The strain along [001] under uniaxial stress required for a chosen volume per atom in IrO2 (rutile)

Question: at which strain along [001] under uniaxial stress does the volume per atom of IrO2 (rutile) reach 10.607 Å³, within 0.007 Å³? We answer it with calculations using PET-OMAD-S in UPET 0.3.1. The available settings are -2, -1, 0, +1 and +2 %. There are no runs at any other setting.

Starting point: -1 %, which gives 10.496 Å³. The value so far is too low. Since stretching a crystal usually gives it more volume, the next setting to try is +1 %, on the side that this points to. It gives 10.563 Å³. A straight line through the last two runs reaches the target at about +2.3 %. The nearest available setting is +2 %, which gives 10.603 Å³. Inside the tolerance. The search finishes after three runs.

Here are all the runs from above, in the order they were done.

```
strain (%),volume per atom (Å³)
-1,10.496
1,10.563
2,10.603
```